**Looking through crystals of space group P4mm for a crystal of the right density**

The question is which of 14 crystals of space group P4mm has a density of 6.03 g/cm³, within 0.20 g/cm³. The density is calculated for one candidate at a time with PBE in VASP.

Each candidate's mean atomic mass is known beforehand and shown below.

```
candidate   mean atomic mass (u)
TiH3Br                     26.16
AgPdCl3                    64.13
CaTiOs2Br2                104.70
Ni2Si                      48.49
W2Ge3                     117.11
In3Cu                     102.00
Mg3BiSb                    80.73
Sn2TeO3                    68.84
SiBi2Te5                  135.51
Mg2ZnO3                    27.00
Nb2SnTe3                  114.55
Al2GaP3                    36.10
ScSiTe3                    91.17
GeSnO2                     55.83
```

Earlier results show that, for crystals of space group P4mm, those with a higher mean atomic mass mostly have a higher density. The choice of candidates follows this.

Starting with Mg2ZnO3, the calculated density is 3.80 g/cm³. Too low, so the next choice is Sn2TeO3, whose mean atomic mass is higher at 68.84 u. The result is 5.96 g/cm³. So this is the one, and the search ends after two runs.